The aim here is to find the biaxial strain in the (0001) plane for which Si3Ge4Pb (P3m1) has a mean nearest-neighbour distance of 2.4173 Å, to within 0.0020 Å. Calculations were carried out with VASP at the PBEsol level. Runs are available at -4.5, -3, -1.5 and 0 % and at no other settings.

At 0 %, the calculated value is 2.4363 Å.

The value obtained so far is too high. Since stretching a crystal usually moves its atoms apart, the next run was made at −1.5 %, which gives 2.4270 Å.

From the last two runs, a linear estimate puts the target at approximately −3.1 %. At −3 %, the closest available setting, the value is 2.4163 Å.

As this falls within the tolerance, the search stops, having taken three runs in total.